We wanted to find the biaxial strain in the (0001) plane at which the mean nearest-neighbour distance of CrWSe2S2 (P3m1) came to 2.376 Å, within 0.001 Å, and answered this with PBE+D3(BJ) calculations in GPAW 26.7.0. Calculations were limited to the settings -3, -2, -1 and 0 %.

A first run was made at 0 %. It gave 2.394 Å. The result so far was too high. Since stretching a crystal usually moves its atoms apart, the next run used -1 %, which gave 2.387 Å. Drawing a straight line through the last two results, we estimated the target at about -2.6 %. We ran at -3 %, the nearest available setting, and obtained 2.374 Å. The results at -3 % and -1 % enclosed the target, so -2 % was chosen next. This gave 2.380 Å. Between -3 % and -2 % there were no further settings to try. The target, 2.376 Å, lay between their results, and both missed it by more than the tolerance. The closest result was 2.374 Å, from -3 %. A linear interpolation reached the target at about -2.7 %.